Using PET-OMat-S in UPET, runs at several settings of the biaxial strain in the (001) plane are made until the density of Sr2HfRuO6 (I4/m) lies within 0.01 g/cm³ of 7.01 g/cm³. Calculations are available only at -1.5, -1, -0.5 and 0 %.

The first run, at 0 %, gives 6.96 g/cm³.

It is known that stretching a crystal usually lowers its density. With the value so far too low, the search moves to -0.5 %, which yields 7.01 g/cm³.

The target value 7.01 g/cm³ is reached within the tolerance, which ends the search.